# Search over share of Pb replaced by Sn for a wanted lattice parameter a of Pb (fcc)

Here the share of Pb replaced by Sn is varied until the calculated lattice parameter a of Pb (fcc) lies within 0.01 Å of 5.03 Å. All runs use PBEsol in CP2K. No runs can be made between the listed settings, which are 0, 25, 50, 75 and 100 %.

The first run, at 25 %, gives 4.98 Å. Because the result is too low and one run cannot tell which way to go, 50 % is tried as a second setting, giving 4.93 Å. A linear estimate based on the last two runs gives about 0 %, and the run at the nearest available setting, 0 %, results in 5.03 Å. Since the result falls inside the tolerance, the search is complete after three runs.